## A crystal with the wanted surface energy among films that contain manganese

Among 12 films that contain manganese, I'm looking for one whose surface energy comes to 1.28 J/m², within 0.07 J/m². Method: SevenNet-0 in SevenNet, one candidate per run.

We already have the mean nearest-neighbour distance for all candidates from earlier calculations:

```json
[
  {"candidate": "ScTaMnCo(110)", "crystal structure": "P4mm", "film": "8.6 Å", "mean nearest-neighbour distance (Å)": 2.56},
  {"candidate": "MnFeB8(110)", "crystal structure": "P2/m", "film": "5.0 Å", "mean nearest-neighbour distance (Å)": 1.75},
  {"candidate": "NbMnP(010)", "crystal structure": "Pnma", "film": "3.6 Å", "mean nearest-neighbour distance (Å)": 2.35},
  {"candidate": "MnCoNiPt(110)", "crystal structure": "Pmm2", "film": "4.3 Å", "mean nearest-neighbour distance (Å)": 2.42},
  {"candidate": "MnAu4(110)", "crystal structure": "I4/m", "film": "9.1 Å", "mean nearest-neighbour distance (Å)": 2.73},
  {"candidate": "V3Mn(010)", "crystal structure": "Cmmm", "film": "6.4 Å", "mean nearest-neighbour distance (Å)": 2.34},
  {"candidate": "MnFeCo2(110)", "crystal structure": "P4mm", "film": "6.9 Å", "mean nearest-neighbour distance (Å)": 2.41},
  {"candidate": "Mn2Ga5(100)", "crystal structure": "P4/mbm", "film": "13.0 Å", "mean nearest-neighbour distance (Å)": 2.58},
  {"candidate": "MnCo2Ni(110)", "crystal structure": "Pmm2", "film": "4.1 Å", "mean nearest-neighbour distance (Å)": 2.40},
  {"candidate": "KMnS2(001)", "crystal structure": "C2/c", "film": "9.7 Å", "mean nearest-neighbour distance (Å)": 2.39},
  {"candidate": "MnSb(11-20)", "crystal structure": "NiAs type", "film": "6.1 Å", "mean nearest-neighbour distance (Å)": 2.58},
  {"candidate": "MnCoB2(100)", "crystal structure": "Pmn2_1", "film": "9.0 Å", "mean nearest-neighbour distance (Å)": 1.95}
]
```

The choice leans on earlier results for films that contain manganese, where a larger mean nearest-neighbour distance has mostly meant a lower surface energy.

Starting with MnCo2Ni(110), the calculated surface energy is 1.54 J/m². Too high. Going to a larger mean nearest-neighbour distance, I picked MnCoNiPt(110) (2.42 Å), which gives 1.29 J/m². This crystal fits the target of 1.28 J/m². The search ends here.